### Adjustment of pressure to reach a set mean nearest-neighbour distance for Pb3AsPO8 (R3m)

The aim was to find the pressure at which the mean nearest-neighbour distance of Pb3AsPO8 (R3m) reached 1.8003 Å, within 0.0004 Å. This was determined by calculations with LDA in VASP. Only the settings 0, 2, 4 and 8 GPa were open to calculation.

A first calculation at 8 GPa yielded 1.7956 Å. 4 GPa was tried next and gave 1.8005 Å. It had been chosen because the value was too low and because pressure usually brings the atoms closer together. The target of 1.8003 Å was thereby met within the tolerance, and the search ended after two runs. Interpolating between the runs, exactly 1.8003 Å would have been reached at about 4.16 GPa.